I search for the pressure at which the volume per atom of Cd2SeS (P4/mmm) comes to 20.2 Å³, accepting a deviation of 0.1 Å³. Each run is a PBE+D3 calculation in VASP. Runs are only possible at 0, 2, 4, 6 and 8 GPa.

My first calculation is at 4 GPa, and the result is 20.6 Å³. With the value too high, I use the fact that pressure lowers the volume per atom and pick 8 GPa next. This gives 19.8 Å³. From the last two points, a straight line gives roughly 6.0 GPa. The closest setting I can use is 6 GPa, and it gives 20.2 Å³. That is close enough to the target of 20.2 Å³, and I stop.

For reference, here are all the runs described above, in the order they were carried out.

| pressure (GPa) | volume per atom (Å³) |
|---|---|
| 4 | 20.6 |
| 8 | 19.8 |
| 6 | 20.2 |